## Choosing among crystals that contain tin by longitudinal speed of sound

Among 11 crystals that contain tin, which one has a longitudinal speed of sound of 6.29 km/s, to within 0.20 km/s? Each candidate is calculated in turn with PET-OMAD-S, using UPET.

Earlier calculations have already provided the volume per atom for all the candidates, which are listed here.

```
candidate	structure	volume per atom (Å³)
Sc3SnB	Pm-3m	19.49
Si4GeSn	Imm2	22.54
Si9Sn	R3m	21.28
Cs2HgSnTe4	I-42m	37.73
AlSn2N	P6_3/mmc	18.16
Ge2SnS3	Cm	21.14
Li4Cd2GeSnS8	Pm	21.61
GeSnO4	I4_1/a	10.37
Au2HgSnSe3S	Cm	25.54
Ge11Sn3	Cm	25.17
Ge7Sn3Pb2	Cm	28.55
```

In earlier results for crystals that contain tin, crystals with a larger volume per atom have usually had a lower longitudinal speed of sound. The search makes use of this trend.

The first candidate is Cs2HgSnTe4, whose longitudinal speed of sound comes out at 2.11 km/s.

Too low. A smaller volume per atom should help, so AlSn2N is next, with a volume per atom of 18.16 Å³. It gives 3.91 km/s.

Since the value is too low, we try GeSnO4, whose volume per atom is smaller at 10.37 Å³. The result is 6.16 km/s.

As this falls within the tolerance, the search ends with this crystal, after three runs in total.